For CrW4 (R-3m), the aim is to find the biaxial strain in the (11-20) plane at which the volume per atom becomes 15.173 Å³, within 0.030 Å³. This was done with PET-OMat-S, using UPET. Keep in mind that we can run it at -3, -2, -1 and 0 %, and at no other setting.

The first run, at 0 %, gave 15.349 Å³.
The value so far is too high. Since stretching a crystal usually gives it more volume, the next setting belongs on the side that corrects this, so I tried -2 %, which gives 14.999 Å³.
A linear estimate from the last two runs gives about -1.0 %. The next run was therefore at -1 %, the nearest available setting, with a result of 15.175 Å³.
That meets the target within the tolerance, so there was no need to go further. In all, the search used three runs.